Search of crystals of space group P2_1 that contain oxygen for a set value of shear modulus

Among 9 crystals of space group P2_1 that contain oxygen, one with a shear modulus of 67.7 GPa is wanted, to within 3.0 GPa. The shear modulus is obtained for each candidate in turn with PBEsol, using VASP 6.6.1. The table below gives the formation energy of each candidate, taken from earlier calculations.

| candidate | formation energy (eV/atom) |
|---|---|
| SiGeN2O | -1.22 |
| SiCO4 | -1.88 |
| ZrNbNO3 | -2.69 |
| YNbO4 | -3.22 |
| AlNO4 | -1.11 |
| TiNbNO3 | -2.50 |
| NbInS2O2 | -1.50 |
| ScTaO4 | -3.28 |
| YTaO4 | -3.31 |

In earlier results for crystals of space group P2_1 that contain oxygen, a lower shear modulus was mostly found where the formation energy was higher. This relation, limited to crystals of space group P2_1 that contain oxygen, is used to select candidates.

The first calculation, for YNbO4, yields 79.6 GPa. The value is too high. A crystal with a higher formation energy is taken next, ZrNbNO3 (-2.69 eV/atom), and gives 103.9 GPa. This goes against the rule of thumb: ZrNbNO3 lies further from the target, showing that formation energy is not the whole story. The search goes on. Since the result exceeds the target, NbInS2O2 is chosen next for its higher formation energy of -1.50 eV/atom. Its value is 37.8 GPa. Joining the last two results by a straight line gives a formation energy of about -2.04 eV/atom for the target. SiCO4, with -1.88 eV/atom, is the closest of those remaining and gives 66.8 GPa. This is the crystal sought, as its value is close enough to 67.7 GPa.